Finding the share of O replaced by N that gives BaSrTi2O6 (P4mm) a desired maximum gap near the Fermi level

We ask at which share of O replaced by N the maximum gap near the Fermi level of BaSrTi2O6 (P4mm) reaches 1.05 eV, within 0.08 eV, and answer this with PBEsol calculations in VASP. Runs are available at 0, 4.17, 8.33 and 16.67 % and at no other settings.

The first run, at 0 %, gives 1.82 eV. Because the first run was already at a limit of the range and came out too high, the remaining choices all fall on one side. 4.17 % was next in line and produced 1.37 eV. A straight line through the last two runs reaches the target at about 7.1 %. The nearest available setting is 8.33 %, which gives 1.25 eV. The linear estimate based on the last two runs is about 15.3 %. Running at 16.67 %, the nearest setting on offer, gives 0.87 eV. We could not find a setting within the tolerance of the target. The neighbouring settings 8.33 % and 16.67 % give results on either side of 1.05 eV, and 16.67 % is the closer one at 0.87 eV. A linear estimate between them reaches the target near 12.7 %.

For reference, every run discussed so far is collected below in the order it was made.

| share replaced (%) | max. gap near the Fermi level (eV) |
|---|---|
| 0 | 1.82 |
| 4.17 | 1.37 |
| 8.33 | 1.25 |
| 16.67 | 0.87 |